# Finding the biaxial strain in the (0001) plane that gives Si3N4 (P31c) a chosen minimum direct gap

For Si3N4 (P31c), we search for the biaxial strain in the (0001) plane that brings the minimum direct gap to 6.438 eV, accepting any result within 0.030 eV. All runs use HSE06@PBE in GPAW 26.7.0. The atomic positions and cell shapes had already been relaxed with PBE, not with the method used for these calculations. Runs are available at -1.5, -0.75, 0, +0.75 and +1.5 % and at no other settings.

We begin at 0 % and obtain 6.165 eV.

The result is lower than wanted. Which way to move is not yet known from one run, so the next calculation is at +0.75 %. It gives 6.011 eV.

Drawing a straight line through the last two points puts the target near −1.33 %. We run the closest available setting, −1.5 %, and obtain 6.453 eV.

The result is close enough to the target of 6.438 eV, and no further runs are needed.

Each of the runs above appears in the table below, in the order it was made.

```
strain (%)  minimum direct gap (eV)
0                             6.165
0.75                          6.011
−1.5                          6.453
```